For Rh (fcc), the thickness of a film with (001) faces is varied until the work function lies within 0.01 eV of 5.19 eV. The work function at each setting is calculated with PBE in CP2K 2026.2. The geometries come from a prior relaxation with PBEsol. Runs are available only at 3.8, 9.5, 15.2 and 20.9 Å.

A first calculation at 20.9 Å yields 5.16 eV. The first result, obtained at the outermost setting, is under the target. All remaining settings therefore lie in one direction, and the next run, with 15.2 Å, gives 5.17 eV.

The last step went the right way but not far enough, so the next run is at 9.5 Å. It gives 5.19 eV. This meets the target of 5.19 eV within the allowed deviation. No further runs are needed.